Among 14 crystals that contain indium, I looked for one with a shear modulus of 24.2 GPa to within 2.0 GPa, running PBEsol+D3 in SIESTA on one candidate after the other. Earlier calculations give the mean nearest-neighbour distance for every candidate, listed below.

| candidate | structure | mean nearest-neighbour distance (Å) |
|---|---|---|
| In2TeSe | P6_3mc | 2.7387 |
| InAs | zinc blende | 2.6310 |
| MgGaInO4 | R3m | 1.9914 |
| AlInBiP | P3m1 | 2.5134 |
| InSe | P6_3/mmc | 2.6578 |
| LiInO2 | R-3m | 2.2066 |
| InTe | P6_3/mmc | 2.8019 |
| In3AsP2 | C222_1 | 2.5609 |
| AlInSbP | P3m1 | 2.4914 |
| In2SeS | P6_3mc | 2.5867 |
| ZnIn2O4 | spinel | 2.0645 |
| InSb | zinc blende | 2.8191 |
| GaIn3Se4 | P3m1 | 2.6077 |
| In2HgS4 | I-4 | 2.4924 |

Earlier results for crystals that contain indium show that those with a larger mean nearest-neighbour distance mostly have a lower shear modulus. That guides the choice of the next candidate.

For InSe, the first candidate, the result is 15.4 GPa. The last result lies below the target. Going to a smaller mean nearest-neighbour distance, the choice is AlInBiP with 2.5134 Å, giving 23.8 GPa. The value is acceptably close to 24.2 GPa, which makes this crystal the answer.